We vary the strain along [0001] under uniaxial stress for GeSiC2 (P-6m2). The goal is a volume per atom of 15.19 Å³, within 0.01 Å³. The calculations use vdW-DF-cx in SIESTA. The calculations can be done only at -1, -0.5, 0, +0.5 and +1 %.

A first run at 0 % gives 15.03 Å³. So far the result is too low. Since stretching a crystal usually gives it more volume, we move to +0.5 %. The result is 15.11 Å³. The last two runs give a linear estimate of about +1.00 %. The nearest available setting is +1 %. There we get 15.19 Å³. The result agrees with 15.19 Å³ within the tolerance. The search ends after three runs.